# Finding the strain along [100] under uniaxial stress that gives In3Sb2As (Imm2) a chosen transverse strain

Question: at which strain along [100] under uniaxial stress does the transverse strain of In3Sb2As (Imm2) reach −0.493 %, within 0.050 %? Calculations with MACE-MPA-0 in MACE 0.3.16 answer it. The accessible settings are limited to -1.5, -0.75, +0.75 and +1.5 %.

The search starts at −1.5 %, which gives 0.470 %. The result so far is too high. As a crystal that is stretched in one direction usually shrinks across it, the search moves to −0.75 %, which yields 0.235 %. By a straight line through the last two points, the target lies at about +1.57 %. +1.5 % is nearest and gives −0.480 %. The target −0.493 % is met within the tolerance, and the search ends.